### Screening crystals of space group R32 by minimum direct gap

Target: a minimum direct gap of 4.305 eV, give or take 0.100 eV. Candidates: 12 crystals of space group R32. Method: LDA in GPAW 26.7.0, one crystal per run. Structure relaxation was done separately, with PBE. The table lists the known mean atomic mass of each candidate.

| candidate | mean atomic mass (u) |
|---|---|
| ZrAl2PbO6 | 44.8 |
| LuAlO3 | 50.0 |
| BaSc2HfO6 | 50.2 |
| LaYSc2O6 | 41.4 |
| ScAlO3 | 24.0 |
| YAlO3 | 32.8 |
| BaZrAl2O6 | 37.9 |
| CsBe2BO3F2 | 27.5 |
| KBe2BO3F2 | 17.1 |
| BaSc2TiO6 | 37.1 |
| RbBe2BO3F2 | 22.3 |
| AlInO3 | 38.0 |

Earlier results for crystals of space group R32 show that those with a higher mean atomic mass mostly have a smaller minimum direct gap. That guides the choice here.

Starting with YAlO3, we get a minimum direct gap of 4.127 eV.

Too low, so we go to a lower mean atomic mass: ScAlO3 (24.0 u), which gives 4.325 eV.

This crystal meets the condition, and the search ends here.